## Screening crystals that contain gallium for a target minimum optical phonon frequency

The goal is a minimum optical phonon frequency of 36.2 cm⁻¹, to within 5.0 cm⁻¹, among 11 crystals that contain gallium. Candidates are calculated one after another with PBE in VASP.

The table gives the known mean atomic mass of every candidate.

<table>
<tr><th>candidate</th><th>structure</th><th>mean atomic mass (u)</th></tr>
<tr><td>Al3GaO6</td><td>R3</td><td>25</td></tr>
<tr><td>GaNi3Hg2</td><td>P4/mmm</td><td>108</td></tr>
<tr><td>Al2GaN3</td><td>Cmc2_1</td><td>28</td></tr>
<tr><td>GaB5P6</td><td>P31m</td><td>26</td></tr>
<tr><td>AlGa3Sb2As2</td><td>P3m1</td><td>79</td></tr>
<tr><td>Al3GaSb2P2</td><td>P-4m2</td><td>57</td></tr>
<tr><td>AlGaIn2O6</td><td>Cm</td><td>42</td></tr>
<tr><td>Ga3InSb4</td><td>R3m</td><td>101</td></tr>
<tr><td>AlGa6As5P2</td><td>Cm</td><td>63</td></tr>
<tr><td>GaIn2P3</td><td>C222_1</td><td>65</td></tr>
<tr><td>AlGaBiP</td><td>Pmm2</td><td>84</td></tr>
</table>

The mean atomic mass serves as a guide here, since earlier results for crystals that contain gallium show that a higher mean atomic mass mostly comes with a lower minimum optical phonon frequency. AlGa6As5P2 comes first and gives 64.6 cm⁻¹. Too high, so next comes a crystal with a higher mean atomic mass: AlGa3Sb2As2, at 79 u. It gives 38.2 cm⁻¹. This crystal is the one sought, and the search ends here.